Consider 13 films with (11-20) faces. Using PBEsol in the unnamed plane-wave code, we calculate the surface energy candidate by candidate until one reaches 2.659 J/m² within 0.100 J/m². For each candidate, the mean nearest-neighbour distance has been calculated before, and we gather these values in the table below.

```
candidate,crystal structure,film,mean nearest-neighbour distance (Å)
MoN(11-20),WC type,10.0 Å,2.117
Ga3In2Sb5(11-20),R3m,4.4 Å,2.660
ZrWC2(11-20),P-6m2,9.1 Å,2.125
TiTaC(11-20),P3m1,9.2 Å,2.079
ScTlS2(11-20),P6_3/mmc,5.6 Å,2.579
Al2In3As2P3(11-20),R3m,8.2 Å,2.443
GaIn2As3(11-20),P3m1,6.3 Å,2.535
CoCuAg(11-20),P3m1,5.3 Å,2.410
ZrTiVN3(11-20),P3m1,4.6 Å,2.024
Zn4TeSe2S(11-20),P3m1,8.0 Å,2.368
Sr2N(11-20),R-3m,9.5 Å,2.406
ZnSnTeSe(11-20),R3m,4.1 Å,2.549
NaLiCl2(11-20),R-3m,5.6 Å,2.523
```

Earlier results for films with (11-20) faces show that mean nearest-neighbour distance and surface energy mostly move in opposite directions, so that a larger mean nearest-neighbour distance tends to go with a smaller value of surface energy. We use this to guide the choice among the candidates.

The first candidate is TiTaC(11-20), and its surface energy comes out as 3.258 J/m². This is too high, so we turn to a crystal with a larger mean nearest-neighbour distance: ZrWC2(11-20), whose mean nearest-neighbour distance is 2.125 Å. It gives 2.725 J/m². We have therefore found the crystal we were looking for, after two runs in total.